### Picking one of the crystals that contain phosphorus by its band gap

Among 11 crystals that contain phosphorus, find one with a band gap of 0.76 eV (tolerance 0.04 eV). Calculations: PBE in GPAW 26.7.0, one candidate per run. Relaxation was done separately, with PBEsol.

The mean atomic mass is already known for each candidate:

```
candidate          mean atomic mass (u)
TiP2 (P6/mmm)                     36.60
Al2Ga4SbAs4P (C2)                 65.44
Al3GaIn2P6 (Cm)                   47.18
TaNbP2 (Pc)                       83.95
GaIn3SbP3 (Pmm2)                  78.61
Cd2PCl (P3m1)                     72.81
InBSbP (P3m1)                     69.59
LiPSe2 (Cc)                       48.96
In3BiAsP (Imm2)                  109.89
Li2ZnCdP2 (R3m)                   42.27
CdP2 (I4_122)                     58.12
```

For crystals that contain phosphorus, previous calculations show mean atomic mass and band gap mostly moving in opposite directions: a higher mean atomic mass, a smaller band gap. The choice follows from that. The first candidate is InBSbP, with a band gap of 0.25 eV. Fell short. Next, Al3GaIn2P6, whose mean atomic mass is lower at 47.18 u, gives 1.41 eV. A linear estimate from the last two points gives a mean atomic mass of about 59.74 u. CdP2 (58.12 u) is nearest and gives 0.75 eV. This crystal fits, so the search stops.